Shear strain between [110] and [001] and the mean nearest-neighbour distance of YAg2 (I4/mmm)

At which shear strain between [110] and [001] does the mean nearest-neighbour distance of YAg2 (I4/mmm) reach 3.0350 Å, within 0.0020 Å? Calculations with PBE in the unnamed plane-wave code answer this. The available settings are 0, +0.75, +1.5 and +2.25 %. No others can be used.

The search begins at 0 %, with a result of 3.0462 Å. The search started from an extreme setting. That run gave a value that was too high. All remaining settings therefore lie on one side. The next choice was +0.75 %, which gave 3.0348 Å. This is within the tolerance, and the search ends. An interpolation between the runs gives about +0.737 % for exactly 3.0350 Å.